Here the task is to tune the shear strain between [001] and [110] until the mean nearest-neighbour distance of SnO2 (rutile) is 2.0666 Å, within 0.0005 Å. The runs are done with PET-OMAD-S in UPET 0.3.1. The available runs cover 0, +1.5, +3 and +4.5 %, and no other settings.

We start at +1.5 % and get 2.0642 Å.

The result is too low, but a single run cannot tell us which way to move. A second run at +3 % gives 2.0602 Å.

Fitting a straight line through the last two runs gives about +0.6 % for the target. The next run is therefore at 0 %, the nearest available setting, and gives 2.0666 Å.

The result is within the tolerance, and the search is finished after three runs.